This search looks for a shear modulus of 15.5 GPa, within 3.0 GPa, among 13 crystals that contain gallium. Each candidate is calculated in turn, using SevenNet-l3i5+D3(BJ) in SevenNet 0.13.0.

Earlier calculations give the mean nearest-neighbour distance of every candidate. The values are listed below.

\begin{tabular}{lr}
\hline
candidate & mean nearest-neighbour distance (Å) \\
\hline
ScGaIn2O6 (P-3m1) & 2.047 \\
ScGaInN3 (Pc) & 2.021 \\
Ga7InSe8 (Cm) & 2.472 \\
GaIn5Sb5As (Cm) & 2.732 \\
Al2GaBi3 (Imm2) & 2.756 \\
GaIn2Se2S (Cm) & 2.520 \\
GaIn3Te2Se2 (P3m1) & 2.702 \\
Ga4TeSe3 (P3m1) & 2.490 \\
YGaO3 (R32) & 2.077 \\
BaGaBCl2O3 (P6\_3/m) & 1.921 \\
Mg2AlGa3O8 (R-3m) & 1.958 \\
GaInTe2 (P-6m2) & 2.691 \\
Al2GaB3N6 (Cm) & 1.611 \\
\hline
\end{tabular}

The search relies on a rule for crystals that contain gallium. From earlier results, those with a larger mean nearest-neighbour distance mostly show a lower shear modulus.

The search begins with YGaO3, which gives 61.8 GPa.

This is too high. So a crystal with a larger mean nearest-neighbour distance is next: GaInTe2, with 2.691 Å. It gives 10.5 GPa.

This is too low. So a crystal with a smaller mean nearest-neighbour distance is next: GaIn2Se2S, with 2.520 Å. It gives 11.3 GPa.

Below the target, so we move to a smaller mean nearest-neighbour distance. Ga7InSe8 has 2.472 Å and gives 14.4 GPa.

This crystal is the match. The search took four runs.